We look for the biaxial strain in the (001) plane at which Ti2NiPtSi4 (Pm) has a mean nearest-neighbour distance of 2.420 Å. A result within 0.001 Å of this counts as a match. All runs use PBE in VASP. To answer this, we work with a short list of settings: -1.6, -0.8, 0, +0.8 and +1.6 %. No other settings can be used for the runs.

The first run, at 0 %, gives 2.409 Å. Let us use what we know from physics. The current value is too low, and stretching a crystal usually moves its atoms apart. That points us toward +1.6 %, and the calculation gives 2.420 Å. This is close enough to the target of 2.420 Å, so the search ends after two runs.